## Finding the biaxial strain in the (001) plane that gives KF (rock salt) a chosen volume per atom

Calculations with PBEsol+D3(BJ) in SIESTA seek the biaxial strain in the (001) plane at which the volume per atom of KF (rock salt) equals 18.04 Å³, within 0.04 Å³. Runs can be made at 0, +0.8, +1.6 and +2.4 % only.

A first calculation at 0 % yields 17.84 Å³. The last result was too low. In general, stretching a crystal usually gives it more volume. This led to +0.8 % as the next setting, with a result of 18.07 Å³. The value is within the tolerance of the target, so the search stopped. Exactly 18.04 Å³ would lie at about +0.696 %, interpolated between the runs.